Which of these 9 crystals that contain hafnium reaches an effective hole mass of 0.347 mₑ, to within 0.050 mₑ? Candidates were calculated one by one, TASK in GPAW. Structures were not relaxed at this level but taken from an r2SCAN relaxation.

Each candidate already has a calculated minimum direct gap from earlier work. These are the values:

```
candidate      structure  minimum direct gap (eV)
Ba2HfTiO6          Fm-3m                     3.31
HfZnN2              R-3m                     3.48
HfGeO4              Cmmm                     2.98
Zr2HfSiO8           Immm                     3.98
HfRuTe      half-Heusler                     0.86
HfSi2PbO8           Imm2                     2.49
MgHfCdGeO6            R3                     4.71
HfSiO4            P2_1/c                     4.55
HfTiPt2S8           C2/m                     1.09
```

For crystals that contain hafnium, previous results show a trend: larger minimum direct gap, mostly larger effective hole mass. The choice of candidates follows it.

Starting with HfZnN2, the effective hole mass comes out as 0.577 mₑ. The result is too high. HfGeO4, whose minimum direct gap is 2.98 eV and so smaller, gives 1.887 mₑ. The rule of thumb fails for HfGeO4: its result is further from the target, so minimum direct gap is not all that counts. Since the value is too high, a smaller minimum direct gap is needed. HfRuTe, with 0.86 eV, gives 0.315 mₑ. That is close enough to 0.347 mₑ to be within the tolerance, so this crystal is the one sought.